# Finding the pressure that gives Mg3Zn2O5 (R-3m) the wanted density

Here we search for the pressure that gives Mg3Zn2O5 (R-3m) a density of 5.13 g/cm³, within 0.02 g/cm³. Each run is a calculation with PET-MAD-S 1.6 in UPET 0.3.1. We can only run the calculations at the following settings: 0, 2, 4 and 8 GPa. Values in between are not available.

Our first run is at 0 GPa. It gives 4.98 g/cm³. The value so far is too low. Since pressure raises the density, the next run uses 4 GPa, and it gives 5.09 g/cm³.

Since the last step helped but fell short, the next run goes further, to 8 GPa. It gives 5.20 g/cm³. The settings 4 GPa and 8 GPa are neighbours, and the target of 5.13 g/cm³ lies between their results, but neither result is within the tolerance. The closest is 4 GPa, with 5.09 g/cm³. A straight line between the two results reaches the target at about 5.5 GPa.